The mean nearest-neighbour distance across crystals with the zinc-blende structure and the search for a target value

We ask which of 8 crystals with the zinc-blende structure has a mean nearest-neighbour distance of 2.9583 Å, within 0.0200 Å, and calculate the mean nearest-neighbour distance one candidate at a time with HSE06 in VASP 6.6.1.

The known mean atomic mass of all candidates appears in the table below.

| candidate | mean atomic mass (u) |
|---|---|
| BeSe | 44 |
| BeS | 21 |
| BeO | 13 |
| SiGe | 50 |
| PbSe | 143 |
| BeTe | 68 |
| CuS | 48 |
| MnSe | 67 |

The choice follows a trend in earlier results for crystals with the zinc-blende structure: a higher mean atomic mass usually comes with a larger mean nearest-neighbour distance.

1. For MnSe, the first candidate, we obtain a mean nearest-neighbour distance of 2.5813 Å.
2. The result falls short of the target. We therefore pick PbSe, whose mean atomic mass is higher at 143 u, and obtain 2.9675 Å.

That matches the target of 2.9583 Å, and the search stops after two runs.